Exercise: at which biaxial strain in the (0001) plane does the volume per atom of MnFeCo3Ni3 (R-3m) reach 10.49 Å³, within 0.02 Å³? We answer this with calculations using PBEsol in SIESTA 5.4.2. A calculation is possible at -0.8, 0, +0.8 and +1.6 %, but at no other setting.

Start with 0 %. The calculation returns 10.61 Å³. We have a value that is too high. It is known that stretching a crystal usually gives it more volume. This points to -0.8 % as the next setting. That run gives 10.49 Å³. This meets the target of 10.49 Å³ within the tolerance. The search took two runs.